## Matching a chosen minimum direct gap within a set of crystals of three elements

The question here is which of 15 crystals of three elements has a minimum direct gap of 6.002 eV, within 0.200 eV. We calculate the minimum direct gap one candidate at a time, with GLLB-SC in GPAW. Structure relaxation was done in an earlier step, using r2SCAN+D3(BJ).

To guide the choice, here is the known mean atomic mass of each candidate.

\begin{tabular}{lrr}
\hline
candidate & structure & mean atomic mass (u) \\
\hline
BiSBr & Pnma & 107 \\
W2SeS3 & Pmn2\_1 & 90 \\
W2SeS3 & P2\_1/m & 90 \\
ZrHfCl8 & P2 & 55 \\
AlBAs2 & Pmm2 & 47 \\
C4S3Cl4 & P-1 & 26 \\
Ge3Se2S4 & P-1 & 56 \\
WSeS & P-6m2 & 98 \\
BiSbTe3 & C2/m & 143 \\
ScHO2 & Cmc2\_1 & 19 \\
BiSb3Te6 & Pm & 134 \\
AlB7N8 & Cm & 13 \\
CdGeBr6 & R3 & 83 \\
ZrHf4S10 & C2/m & 75 \\
GaIn3Se4 & P3m1 & 91 \\
\hline
\end{tabular}

In earlier results for crystals of three elements, the minimum direct gap was mostly smaller where the mean atomic mass was higher. We use that to pick the next candidate.

We start with ScHO2, which gives 7.735 eV. The result is above the target. Next is ZrHfCl8, whose mean atomic mass is higher at 55 u, and it comes out at 6.061 eV. This crystal meets the target within the tolerance. The search took two runs in total.